**Search among crystals of two elements for a target minimum direct gap**

The question was which of 8 crystals of two elements had a minimum direct gap of 0.84 eV, within 0.05 eV. It was answered by PW91 calculations in Quantum ESPRESSO 7.5, one candidate after another. The crystal structures had been relaxed with PBE before these calculations.

The table below gives the known mean atomic mass of each candidate.

```
candidate	structure	mean atomic mass (u)
Rh2S3	R-3c	60
Ta2O5	I4/mmm	63
Si5Ge	P3m1	36
HfSe2	P4_2/nmc	112
GeO2	rutile	35
Rh2O3	R-3c	51
SiO2	P6_222	20
ZnS	R3m	49
```

Candidates were chosen using a trend seen in earlier results for crystals of two elements, where a higher mean atomic mass mostly came with a smaller minimum direct gap.

1. The search began with Rh2S3, whose minimum direct gap came out as 0.65 eV.
2. Since the value was too low, Rh2O3 was calculated next, as its mean atomic mass of 51 u was lower. The result was 0.83 eV.

With this, the crystal matching 0.84 eV had been found, after two runs.